In this part I wanted to find out which of 12 crystals that contain tungsten has a formation energy of -0.20 eV/atom, within 0.02 eV/atom. I calculated the formation energy for one candidate at a time with PBE in CP2K. The table below lists the mean atomic mass of each candidate, which was already known.

```
candidate  structure  mean atomic mass (u)
TiW2            C2/m                   139
TaWMoAs2P         Cm                   107
NbWSi4        P4/mmm                    65
Y6WO12           R-3                    48
W4MoN5            Cm                    90
Nb3W2Si3    P6_3/mcm                    91
TaW3CN3           Cm                    98
WSi2          P6/mmm                    80
W6C5            C2/m                   106
WMoSi4        P4/mmm                    65
WMo2       CdI2 type                   125
Hf2W3Si10       C2/m                    79
```

I chose the next candidate based on earlier results for crystals that contain tungsten, where a higher mean atomic mass usually comes with a higher formation energy.

For Hf2W3Si10, the first candidate, I got a formation energy of -0.31 eV/atom.

The value was too low. I therefore picked W4MoN5, with a higher mean atomic mass of 90 u, and got -0.20 eV/atom.

So this is the crystal I was searching for, and I stopped at this point.